## Setting the pressure to reach a chosen band gap in CaAg2S2 (P-3m1)

The task is to set the pressure so that the band gap of CaAg2S2 (P-3m1) is 0.80 eV, give or take 0.02 eV. We use LDA calculations in Elk 10.4.9. The relaxation of the structures was done beforehand, with HSE06. Only the following settings are possible for the runs: 0, 5, 10 and 20 GPa.

The first run is at 5 GPa. It gives 0.72 eV.

The result is too low. One run is not enough to show the direction. So we also run at 10 GPa, which gives 0.80 eV.

This is within the tolerance of the target, so the search ends.